Which of the crystals that contain nitrogen has the wanted elastic constant C11

Using PET-OMat-S in UPET 0.3.1, we calculate the elastic constant C11 of candidates from a set of 11 crystals that contain nitrogen, one at a time, until one lies within 10 GPa of 430 GPa. For each candidate, the formation energy is known from previous calculations:

```
candidate          formation energy (eV/atom)
Hf2Ti4CN (P-3m1)                       -0.698
TaW2N3 (P-62m)                         -0.559
HfCrCN (R3m)                           -0.769
AlGaInN3 (P6_3mc)                      -0.556
TiNbVN3 (P3m1)                         -1.234
LaAl7N8 (P4/mmm)                       -0.941
Ta3NbC2N2 (P3m1)                       -0.397
Al6AsN5 (P3m1)                         -1.116
YSc3N (Pm-3m)                          -0.542
Ta2CrMoN4 (P3m1)                       -0.596
ZrHfN2 (I4_1/amd)                      -1.815
```

Among crystals that contain nitrogen, a higher formation energy mostly goes with a lower elastic constant C11, according to earlier results. That helps us decide which candidate to try. First we calculate Ta3NbC2N2 and get 267 GPa. Since the result is too low, the next candidate should have a lower formation energy. We take HfCrCN (-0.769 eV/atom) and get 432 GPa. This is the crystal we were looking for, so the search stops here.